The question here is which of 12 crystals of space group Pm has a minimum direct gap of 1.884 eV, to within 0.100 eV. I calculated the minimum direct gap of the candidates one after another with PBE+D3, using SIESTA. The following table gives the previously calculated mean nearest-neighbour distance for each candidate.

| candidate | mean nearest-neighbour distance (Å) |
|---|---|
| Ga8Te3Se3S2 | 2.49 |
| Al8Te3Se3S2 | 2.49 |
| Ga3AlN4 | 1.93 |
| RbNaH2O2 | 1.50 |
| BiSb3Te2Se4 | 2.90 |
| Ga3In5Se5S3 | 2.53 |
| MgZnO2 | 1.99 |
| Cd3HgSeS3 | 2.56 |
| Zn3HgS4 | 2.37 |
| LaBrCl2 | 3.00 |
| KNaH2O2 | 1.47 |
| CsNaH2O2 | 1.52 |

Among crystals of space group Pm, a larger mean nearest-neighbour distance has in earlier calculations mostly gone together with a smaller minimum direct gap, and I relied on this to choose the next candidate.

I started the search with Ga3AlN4, whose minimum direct gap came out as 2.335 eV.

Since the result is above the target, the next candidate was Zn3HgS4, with a larger mean nearest-neighbour distance of 2.37 Å. This gave 1.314 eV.

Drawing a straight line through the two most recent points, I expect the target at a mean nearest-neighbour distance of roughly 2.12 Å. I therefore calculated MgZnO2, whose mean nearest-neighbour distance of 1.99 Å is the closest left, and obtained 1.862 eV.

This crystal is therefore the one I was looking for.